# Identifying a crystal with a given band gap among films that contain scandium

Among 8 films that contain scandium, we look for a band gap of 2.86 eV, allowing a tolerance of 0.10 eV. The band gap is computed with PBEsol in Quantum ESPRESSO, one candidate at a time. For each candidate, the mean nearest-neighbour distance from earlier calculations is given in the table below.

| candidate | crystal structure | film | mean nearest-neighbour distance (Å) |
|---|---|---|---|
| ScCd(110) | CsCl type | 12.3 Å | 3.0010 |
| Sc3AlN4(010) | C2/m | 6.2 Å | 1.9815 |
| ScZrCu2(110) | P4/mmm | 6.8 Å | 2.6864 |
| ScNbO4(001) | P2/c | 5.1 Å | 1.8857 |
| Sc4GaN5(110) | C2/m | 5.9 Å | 1.9946 |
| MgScPt2(111) | – | 8 Å, Pt at the surface | 2.7312 |
| Sc2SnO5(001) | Cmcm | 5.2 Å | 1.9459 |
| ScGaN2(11-20) | P3m1 | 5.0 Å | 1.9288 |

For films that contain scandium, earlier results indicate that the band gap is mostly smaller when the mean nearest-neighbour distance is larger. The search makes use of this.

Starting with ScCd(110), we obtain a band gap of 0.00 eV. The value falls short of the target, so we turn to a smaller mean nearest-neighbour distance and calculate Sc2SnO5(001) (1.9459 Å), which yields 2.92 eV. The search thus ends with this crystal, which meets the target within the tolerance.